Among 10 crystals of space group P6/mmm, the aim is to find one with a density of 6.69 g/cm³, within 0.20 g/cm³. The density is calculated with MACE-MPA-0 in MACE 0.3.16, one candidate at a time.

The candidates and their known mean atomic masses are listed below.

| candidate | mean atomic mass (u) |
|---|---|
| Ni6MoSi6 | 47 |
| ErP2 | 76 |
| Li2LaAl3 | 39 |
| LiZn3B | 43 |
| In2Ni3Sn | 87 |
| ZrFe6Ge6 | 66 |
| LaRu2 | 114 |
| AlB2 | 16 |
| TaCu2 | 103 |
| NdMn6Ge6 | 70 |

Earlier results for crystals of space group P6/mmm show that a higher mean atomic mass mostly goes with a higher density. This trend guides the choice of candidates.

For the first candidate, AlB2, the density is 3.20 g/cm³. The value falls short of the target, so the search moves to a higher mean atomic mass. The next candidate, Ni6MoSi6, has 47 u. It yields 6.72 g/cm³. It meets the target of 6.69 g/cm³ within the tolerance. The search ends after two runs.